At which pressure does the volume per atom of ZrCo6SiGe5 (P6mm) reach 12.352 Å³, within 0.030 Å³? Calculations with PBEsol in GPAW answer this. The available settings are limited to 0, 2.5, 5 and 10 GPa.

The search starts at 2.5 GPa, which gives 12.502 Å³. It is known that pressure lowers the volume per atom. The value so far being too high, 10 GPa was chosen next and gave 12.093 Å³. By a straight line through the two latest values, the target lies at about 5.3 GPa. At 5 GPa, the nearest setting, the result is 12.357 Å³. This is within the tolerance. The search ends after three runs.

Below, each run appears in the order in which it was made.

```
pressure (GPa)	volume per atom (Å³)
2.5	12.502
10	12.093
5	12.357
```